The question was at which share of Li replaced by Na the lattice parameter c of LiC (Immm) would reach 6.2072 Å, within 0.0500 Å. Calculations with PBE in VASP were used to answer it. No settings other than 0, 25, 50, 75 and 100 % could be used for the runs.

Starting at 25 %, the calculation gave 5.6838 Å. As the result lay below the target and the direction was not yet known, a second run was made at 75 %. This gave 6.1799 Å. With 6.1799 Å at 75 %, the target was met, and no further runs were needed. The search had taken two runs.